This section determines, by PET-OMAD-S calculations in UPET, the pressure that brings the lattice parameter a of NiIr11 (P-6m2) to 2.6946 Å within 0.0006 Å. Runs can be performed at 0, 2, 4 and 6 GPa, and at no other setting.

Starting at 0 GPa, the result is 2.7028 Å. The setting 4 GPa is chosen next, since the value so far is too high and pressure usually shortens the lattice parameters. The calculation at 4 GPa gives 2.6943 Å. The tolerance is met, and no further runs are needed. The search took two runs. By interpolation, the setting for exactly 2.6946 Å is about 3.86 GPa.